## Search among films that contain selenium for a chosen ionisation energy

Question: which of 8 films that contain selenium has an ionisation energy of 5.786 eV, within 0.050 eV? Method: PBEsol in VASP, one candidate per run. All calculations start from structures that had been relaxed with PBE.

The band gaps of the candidates come from earlier calculations. They are as follows.

```
candidate          crystal structure                    film  band gap (eV)
PtTeSe(11-20)                   P3m1                   3.9 Å          0.509
BaSeS(010)                        Cc                   9.9 Å          1.205
MgZnSe2(11-20)                   R3m                  16.6 Å          1.841
Pb3TeSe2(100)                   Immm                  12.8 Å          0.975
Li2Ga2Se3S(11-20)                  –   8 Å, S at the surface          1.357
CdHgTeSe(11-20)                    –  9 Å, Te at the surface          1.128
ZnBe3TeSe2S(010)                  Cm                  11.4 Å          1.630
Pb6SeS5(10-10)                 P-3m1                  11.1 Å          0.808
```

Earlier data on films that contain selenium link the band gap to the ionisation energy. A larger band gap there mostly means a higher ionisation energy. This directs the search.

The first candidate is Pb3TeSe2(100). Its ionisation energy comes out at 4.648 eV.

The value falls short. Moving to a larger band gap, the next candidate is MgZnSe2(11-20) (1.841 eV). It gives 5.935 eV.

The last two points, joined by a straight line, reach the target near a band gap of 1.741 eV. ZnBe3TeSe2S(010) is the nearest candidate left (1.630 eV). It gives 5.868 eV.

By a straight line through the last two results, the target lies at a band gap of about 1.372 eV. Among those not yet calculated, Li2Ga2Se3S(11-20) is closest, with 1.357 eV. Its result is 5.775 eV.

That is close enough to 5.786 eV. This crystal is the one looked for.